The aim is to find, among 8 crystals that contain gallium, one with a band gap of 2.4 eV ± 0.1 eV. Candidates are calculated one by one with AM05 in VASP. Before these calculations, all structures had been relaxed with r2SCAN.

The mean atomic mass of each candidate is already known. It is listed below.

```
candidate    structure  mean atomic mass (u)
AlGa2As2P         P3m1                    58
AlGaCdTe2S2         C2                    75
AlGa2N3          I-4m2                    35
Ga5AsP3N          Imm2                    53
Ga2BiSb          P-4m2                   118
YSc4GaN6            Cm                    35
Ga2O3             C2/m                    37
Ga3In5Pt4        P-43m                   130
```

The choice is guided by earlier results for crystals that contain gallium. In these, the band gap is mostly smaller where the mean atomic mass is higher. The first candidate is Ga5AsP3N. Its band gap comes out at 0.5 eV. To bring the value up, a crystal with a lower mean atomic mass is chosen. This is AlGa2N3 (35 u), which gives 2.5 eV. This crystal matches the target. No further candidates are needed.